The question is which of 13 crystals that contain aluminium has a band gap of 4.3 eV, within 0.3 eV. I calculated the band gap for one candidate at a time, with GLLB-SC in GPAW 26.7.0. The geometries come from an earlier relaxation with PBEsol. That is not the method behind the values here. This table lists the known mean atomic mass of every candidate.

```
candidate  structure  mean atomic mass (u)
Al5GaN6         P3m1                    24
InAlN2          R-3m                    42
AlInAs2        F-43m                    73
AlIn2P3         P3m1                    58
Al4GaInP6       P3m1                    40
KAlSiO4         P31c                    23
Sc3AlN4         C2/m                    27
AlGa2SbP2       Imm2                    58
GaAl3As4       P-43m                    56
Al2O3           C2/m                    20
ScAlGa2N4      P-42m                    33
AlIn3AsP3         P1                    67
GaAlN2            Cm                    31
```

Earlier results for crystals that contain aluminium show that those with a higher mean atomic mass mostly have a smaller band gap. I used that to choose among the candidates.

The first candidate is AlIn2P3. Its band gap comes out as 2.3 eV.

That is too low. So the next candidate has a lower mean atomic mass: InAlN2, at 42 u. It gives 3.2 eV.

From the last two runs, a linear estimate gives a mean atomic mass of roughly 22 u. KAlSiO4 has 23 u, the nearest of those left. The result is 8.6 eV.

A straight line through the last two results puts the target at a mean atomic mass of about 38 u. Al4GaInP6 comes nearest among those left, at 40 u. It gives 2.1 eV.

A straight line through the last two points suggests a mean atomic mass of about 34 u. So I took ScAlGa2N4, at 33 u, the closest remaining match. That gives 4.3 eV.

That settles it, after five runs in total.